**Selection by band gap among crystals of space group P3m1 that contain sulfur**

PW91 calculations in GPAW 26.7.0 are used to identify, among 10 crystals of space group P3m1 that contain sulfur, a crystal whose band gap equals 2.623 eV within 0.100 eV. One candidate is calculated at a time. The crystal structures had been relaxed beforehand with PBE. The mean atomic mass of each candidate, known beforehand, is listed below.

| candidate | mean atomic mass (u) |
|---|---|
| MgCdS2 | 50 |
| Mg3SeS2 | 36 |
| Hg3SeS2 | 124 |
| Zn3HgS4 | 66 |
| MgZn5TeS5 | 53 |
| Zn2Hg2SeS3 | 88 |
| Hg4TeSeS2 | 134 |
| Mg2SeS | 40 |
| Zn2CdHg3S6 | 86 |
| MgZn2Hg3S6 | 79 |

The choice of candidates is guided by earlier results for crystals of space group P3m1 that contain sulfur, in which those with a higher mean atomic mass mostly show a smaller band gap. Calculation of the first candidate, Hg4TeSeS2, gives 0.000 eV. A lower mean atomic mass is sought next because the value is too low, and MgZn5TeS5, with a mean atomic mass of 53 u, gives 0.000 eV. As the result is too low, Mg3SeS2 is calculated next, its mean atomic mass of 36 u being lower. It yields 2.626 eV. This result is within the tolerance, so this crystal was identified as the one sought.